We look for the share of In replaced by Y that brings the mean nearest-neighbour distance of NaInS2 (R-3m) to 2.696 Å. A deviation of 0.001 Å is allowed. The method is PBEsol, in VASP. We can run the calculation at 0, 33.3, 66.7 and 100 % only.

We begin at 66.7 % and get 2.720 Å.

The value is above the target. The direction is not yet known. A second run at 33.3 % gives 2.697 Å. The result is close enough to 2.696 Å. The search ends after two runs.